Among 11 crystals that contain mercury, the one with a bulk modulus of 35.8 GPa, within 2.0 GPa, is sought. Candidates are calculated one after another with PBE, using VASP 6.6.1.

Earlier calculations give the following values of volume per atom for the candidates.

```
candidate          volume per atom (Å³)
Mg2CdHgSe4 (Pmm2)                 28.53
HgPd3C (Pm-3m)                    14.80
Zn3HgSe4 (P3m1)                   25.29
CuHg (CsCl type)                  16.93
HgSiAsN (P3m1)                    19.36
AuHg (NiAs type)                  23.98
Cd2HgSe2S (I-4m2)                 28.85
ZnHgS2 (P3m1)                     23.44
MgHg2Te2Se (P3m1)                 33.85
Li2HgI4 (P-42m)                   38.43
Mg3HgS4 (P3m1)                    24.00
```

Earlier results for crystals that contain mercury show that a larger volume per atom mostly goes with a lower bulk modulus. This tendency guided the choice of candidates. The first candidate is Zn3HgSe4, with a calculated bulk modulus of 51.6 GPa. To lower the result, a candidate with a larger volume per atom is selected: Mg2CdHgSe4 (28.53 Å³), giving 44.4 GPa. From the last two results, a linear estimate gives a volume per atom of roughly 32.40 Å³. The nearest remaining candidate, MgHg2Te2Se, has 33.85 Å³ and gives 36.1 GPa. This crystal is therefore the one sought.